### The electronic permittivity across crystals of space group Cm: a search for one value

Among 10 crystals of space group Cm, we look for one with an electronic permittivity of 6.1, within 0.2. We calculate candidates one by one with PBE in VASP 6.6.1. We already know the minimum direct gap of each candidate from previous calculations. The values are as follows.

| candidate | minimum direct gap (eV) |
|---|---|
| Mg3ZnSe4 | 2.0 |
| ZrTiPb2O6 | 2.8 |
| La4S5O | 2.4 |
| NaZrTiBiO6 | 3.2 |
| Al4As3F3 | 1.9 |
| Al8AsP7 | 1.6 |
| CaMgC4 | 3.0 |
| Al6SbAs4P | 1.4 |
| Al5GaAs4P2 | 1.7 |
| ZrSnPb2O6 | 2.3 |

Earlier results on crystals of space group Cm point to a trend: where the minimum direct gap is larger, the electronic permittivity is mostly lower. This trend guides the choice.

We begin the search with CaMgC4 and obtain 4.2. Since the value lies below the target, we move to a smaller minimum direct gap and take La4S5O, at 2.4 eV. It yields 6.2. This crystal meets the requirement, and we end the search.